In this example we wanted to know at which biaxial strain in the (001) plane the density of AlCoAg (I4mm) reached 7.527 g/cm³, within 0.010 g/cm³. We answered this with MACE-MPA-0 calculations in MACE. We restricted ourselves to 0, +1.5, +3 and +4.5 %, because no calculations could be carried out at any other setting.

At +4.5 %, the first calculation gave 7.439 g/cm³. We were too low at this stage. Since stretching a crystal usually lowers its density, we moved to +1.5 %, on the side that should correct this. That run gave 7.564 g/cm³. We drew a straight line through the last two results. It crossed the target at about +2.4 %, so we ran the nearest available setting, +3 %, and got 7.497 g/cm³. Neither +1.5 % nor +3 % gave a result within the tolerance, although the target of 7.527 g/cm³ fell between them, and no setting lay between these two. The best we could do was +3 %, at 7.497 g/cm³. Drawing a straight line between the two results, we estimated that the target would be reached at about +2.3 %.